Among 10 crystals that contain zinc, I looked for one with an effective electron mass of 0.16 mₑ, within 0.01 mₑ, calculating one at a time with PBEsol in Quantum ESPRESSO.

Earlier calculations already give the minimum direct gap of every candidate, listed below.

| candidate | minimum direct gap (eV) |
|---|---|
| Mg2ZnCdO4 (P4mm) | 2.119 |
| Zn2Cd2TeSe3 (P3m1) | 0.430 |
| ZnIn2Se4 (Aem2) | 0.839 |
| Zn2TeSe (Pmn2_1) | 0.791 |
| Zn3Be2Se4S (I-4m2) | 1.889 |
| ZnCd2Te2Se (P3m1) | 0.317 |
| Zn4Te3Se (R3m) | 0.640 |
| ZnCd3Se4 (Pm) | 0.569 |
| KZn2BO3F2 (R32) | 3.860 |
| Mg3Zn2CdTe6 (P3m1) | 1.090 |

Among crystals that contain zinc, a larger minimum direct gap has mostly gone with a larger effective electron mass in earlier results. That steered which candidate I picked next.

1. First up was Zn2TeSe, with a result of 0.09 mₑ.
2. Since the result was too low, I moved to a crystal with a larger minimum direct gap, Mg3Zn2CdTe6 (1.090 eV), and got 0.11 mₑ.
3. A linear estimate from the last two results gives a minimum direct gap of about 1.838 eV. The nearest candidate still left was Zn3Be2Se4S (1.889 eV), which gave 0.18 mₑ.

Unfortunately, the search ended without finding it. What the results and the search rule point to is a minimum direct gap between 1.090 eV and 1.889 eV, and there is no untested candidate left in that range. The closest value was that of Zn3Be2Se4S, at 0.18 mₑ.